**On the biaxial strain in the (0001) plane required for a specified elastic constant C33 in InAgO2 (R-3m)**

The question considered here is which biaxial strain in the (0001) plane brings the elastic constant C33 of InAgO2 (R-3m) to 328.09 GPa, to within 1.00 GPa. It is answered by calculations in Quantum ESPRESSO with PBEsol. Runs were possible at -1, -0.5, 0, +0.5 and +1 % only, and the discussion below is confined to these settings.

At 0 %, the initial calculation yields a value of 320.79 GPa. As the value falls short of the target and the direction of change is not yet known, a second run is carried out at −0.5 %. It gives 327.73 GPa. This is sufficiently close to the target value of 328.09 GPa, and the search ends here.